**The strain normal to the plane of CoNiPdRu (Pmmm) as a function of biaxial strain in the (001) plane**

The question here: at what biaxial strain in the (001) plane does the strain normal to the plane of CoNiPdRu (Pmmm) reach −2.994 %, within 0.300 %? We answer it with PBE calculations in VASP. Keep in mind that the runs are limited to -3, -1.5, +1.5 and +3 %.

The first run, at −1.5 %, gives 1.449 %. So far the result is too high. We know that a crystal that is stretched in a plane usually gets thinner across it. That points us to +3 %, and this run gives −2.965 %. That meets the target, so we stop after two runs.